Minimum direct gap of PtS2 (CdI2 type) tuned by shear strain between [1-100] and [0001]

Calculations with rev-vdW-DF2 in CP2K were used to find the shear strain between [1-100] and [0001] that brought the minimum direct gap of PtS2 (CdI2 type) to 0.700 eV, within 0.006 eV. Settings available for the runs: 0, +1.12, +2.25 and +3.38 %. Nothing in between could be run.

A first calculation at 0 % gave 0.725 eV. The result of the first run, made at an end of the range of settings, was too high. That left only the settings on one side. +1.12 % was tried next and gave 0.702 eV. That met the target within the tolerance. The search was closed after two runs.